## Which of the crystals of space group R3m that contain oxygen has the wanted elastic constant C44

Aim: among 11 crystals of space group R3m that contain oxygen, find one with an elastic constant C44 of 19.1 GPa, within 2.0 GPa. Candidates are calculated one by one with SevenNet-0 in SevenNet. The table lists the volume per atom for each candidate, taken from earlier calculations.

```
candidate	volume per atom (Å³)
CsRbCl2O6	20.5
HfTiCO	11.2
LiMg2Cd3O8	13.2
ZrHf2NbO8	10.9
BaZrO2	21.0
YAgSO	17.6
Ga2Cd3O6	13.8
FeAsO3	13.9
LiMg2Co3O8	10.0
AlInCdO4	12.7
MgAlInO4	11.5
```

For crystals of space group R3m that contain oxygen, earlier results link a larger volume per atom with a lower elastic constant C44 in most cases. That trend steers the choice of candidate. Starting with AlInCdO4, the result is 24.6 GPa. Too high. The next candidate should have a larger volume per atom, so LiMg2Cd3O8 (13.2 Å³) is tried. It gives 21.9 GPa. Since the value is too high, Ga2Cd3O6 is chosen for its larger volume per atom of 13.8 Å³. Its result is 19.0 GPa. The crystal matches the target of 19.1 GPa, so no further crystals need checking.